Finding the share of Se replaced by Te that gives Cd4Se3S (P-43m) a target density

At which share of Se replaced by Te does the density of Cd4Se3S (P-43m) reach 5.45 g/cm³, within 0.01 g/cm³? Calculations with PBEsol in VASP answer this. Calculations are available only at the following settings: 0, 33.3, 66.7 and 100 %.

Starting at 100 %, the run gives 5.67 g/cm³. Starting at an extreme setting gave a value above the target. The remaining candidates therefore all lie on one side, and 33.3 % is tried next. The result is 5.54 g/cm³.

The last step did not go far enough. At 0 % the result is 5.46 g/cm³. This meets the target: at 0 % the value is 5.46 g/cm³, after three runs.